The Sommerfeld coefficient of crystals of two elements: selection of a crystal with the wanted value

The search covers 16 crystals of two elements, with a target Sommerfeld coefficient of 8.18 mJ/(K²·mol of atoms) and a tolerance of 0.30 mJ/(K²·mol of atoms). Calculations are made with PBEsol+DMFT in w2dynamics, one candidate at a time. Structures relaxed beforehand with r2SCAN were used. DMFT describes the paramagnet at 600 K.

The table below lists the quasiparticle mass enhancement of every candidate, as obtained in earlier calculations.

```
candidate   structure  mass enhancement
NbB2             R-3m               1.1
RhIr             R-3m               1.1
RuSe4            C2/m               1.1
In6Rh          P4/mmm               1.0
Ti2In        P6_3/mmc               1.4
PdSi             Pnma               1.0
GaNi3      Cu3Au type               1.7
VW3             Fm-3m               1.1
Al5Ni            C2/m               1.1
Ta3Nb           Fm-3m               1.0
Nb3Cu4         I4/mmm               1.2
VAu            P4/nmm               1.8
WMo              Cmmm               1.1
Nb4Sn3         I4/mmm               1.1
NiPt           P4/mmm               1.6
TiAl3        P6_3/mmc               1.1
```

The choice is guided by a trend seen in earlier results for crystals of two elements: the quasiparticle mass enhancement and the Sommerfeld coefficient mostly rise together.

The first candidate is RhIr, with a Sommerfeld coefficient of 3.08 mJ/(K²·mol of atoms). This is too low, so a crystal with a larger quasiparticle mass enhancement is taken next: NiPt, with 1.6. It gives 7.07 mJ/(K²·mol of atoms). A straight line through the last two results puts the target at a quasiparticle mass enhancement of about 1.7. GaNi3 comes nearest among those left (1.7) and gives 5.87 mJ/(K²·mol of atoms). Contrary to the rule of thumb, GaNi3 lies further from the target, which shows that the quasiparticle mass enhancement alone does not decide. The search goes on. Since the value is too low, VAu is calculated next for its larger quasiparticle mass enhancement of 1.8. The result is 8.07 mJ/(K²·mol of atoms). With four runs made in total, this crystal is identified as the one sought.